Searching crystals that contain lead for a chosen minimum direct gap

Here we have 14 crystals that contain lead. We want one whose minimum direct gap is 0.53 eV, give or take 0.10 eV. The runs use PBE in VASP 6.6.1, one candidate at a time.

The table gives the known mean atomic mass of each candidate.

```
candidate     structure  mean atomic mass (u)
ZnPbCl6             R-3                 60.66
SrTiSnPbO6          R3m                 55.74
PbS            wurtzite                119.63
ScTaPb2S6         Fm-3m                 83.27
Zn2Hg3Pb3Se8       Cmm2                124.12
BaAl4PbTe8         P422                105.23
CsPbBr3          I4/mcm                115.96
Si5SnPbC5            P3                 43.87
Pb4SeS3           Pm-3m                125.49
PbCO3               R3m                 53.44
BaZrSnPbO6        F-43m                 65.05
Al2SnPbO6            R3                 47.59
Pb6Te3Se2S           C2                151.33
Zn2Pb3SeS4          R3m                 95.96
```

Earlier results hold a useful hint for crystals that contain lead. Those with a higher mean atomic mass tend to have a smaller minimum direct gap. So the mean atomic mass guides the search.

Our first choice is ZnPbCl6. The calculated minimum direct gap is 0.80 eV. This lies above the target. So we move to a higher mean atomic mass. BaZrSnPbO6 has 65.05 u and gives 3.08 eV. The result for BaZrSnPbO6 moved away from the target, against the rule of thumb. So the mean atomic mass is not all that counts. We continue the search. As the value was too high, I moved to Pb6Te3Se2S, whose mean atomic mass of 151.33 u is higher. It gave 0.58 eV. So this is the crystal we were looking for.